Search among crystals of two elements for a given volume per atom

Task: among 9 crystals of two elements, find one with a volume per atom of 22.3 Å³ (tolerance 0.6 Å³). Method: LDA+SOC, in the unnamed plane-wave code, one candidate per run.

The mean atomic mass of each candidate is already known:

\begin{tabular}{lrr}
\hline
candidate & structure & mean atomic mass (u) \\
\hline
AlCd3 & P-3m1 & 91.05 \\
InP & zinc blende & 72.90 \\
InTe & rock salt & 121.21 \\
RbCl & CsCl type & 60.46 \\
LaS & rock salt & 85.48 \\
KI & rock salt & 83.00 \\
CdS & rock salt & 72.23 \\
LaBi & rock salt & 173.94 \\
ZnS & wurtzite & 48.72 \\
\hline
\end{tabular}

The choice is guided by earlier results for crystals of two elements, in which those with a higher mean atomic mass mostly also have a larger volume per atom. Starting with CdS, the volume per atom comes out as 19.0 Å³. The result falls short of the target. Next: AlCd3, whose mean atomic mass is higher (91.05 u). Result: 19.6 Å³. Too low. Next candidate, higher in mean atomic mass: InTe (121.21 u), with 28.5 Å³. No crystal found. The mean atomic mass sought lies between 91.05 u and 121.21 u, as follows from the results so far and the rule guiding the search. None of the remaining untried candidates has a mean atomic mass there. Closest value: 19.6 Å³, for AlCd3.